Finding the share of Se replaced by S at which ZrHfSe4 (single layer) reaches the wanted ionisation energy

The question is at which share of Se replaced by S the ionisation energy of ZrHfSe4 (single layer) reaches 6.33 eV, within 0.05 eV. I answer it with PBE calculations in CP2K 2026.2. The available runs cover 0, 37.5, 62.5, 75 and 100 %, with nothing in between.

My first run is at 100 %. It gives 6.67 eV.

The first run was made at an extreme of the available settings, and the value obtained was too high. Only the settings on one side therefore remain, and 62.5 % is taken next. It gives 6.17 eV.

The linear estimate from the last two runs puts the target at about 75 %. At 75 %, the closest setting I can use, the value is 6.33 eV.

That result is close enough to 6.33 eV, and the search ends after three runs.